Question: at which share of Pb replaced by Hf does the volume per atom of PbO2 (rutile) reach 13.871 Å³, within 0.080 Å³? Calculations with HSE06 in VASP are used to find out. We can set up runs at 0, 25, 50, 75 and 100 % and at no other setting.

Beginning with 100 %, the value comes out at 12.371 Å³. Too low on the first run, which already used an extreme setting. The remaining choices all lie on one side. Trying 50 %: 13.087 Å³. The step helped but fell short. Next is 0 %, with 13.880 Å³. That is within the tolerance of the target, so the search stops here.

The table gives every run from this search, in order of execution.

| share replaced (%) | volume per atom (Å³) |
|---|---|
| 100 | 12.371 |
| 50 | 13.087 |
| 0 | 13.880 |